Tuning the density of WMoTe2S2 (P-6m2) by biaxial strain in the (0001) plane

Looking for the biaxial strain in the (0001) plane that gives WMoTe2S2 (P-6m2) a density of 7.35 g/cm³ (within 0.02 g/cm³). Using rVV10 in VASP. We can compute at -1.6, -0.8, 0, +0.8 and +1.6 % and at no other settings.

Initial setting +1.6 %. Got 7.26 g/cm³. Value too low at this point. Stretching a crystal usually lowers its density, so we try 0 % next. The run gives 7.43 g/cm³. From a straight line through the last two results: about +0.75 %. Nearest setting, +0.8 %, gives 7.35 g/cm³. Close enough to 7.35 g/cm³. Search done after three runs.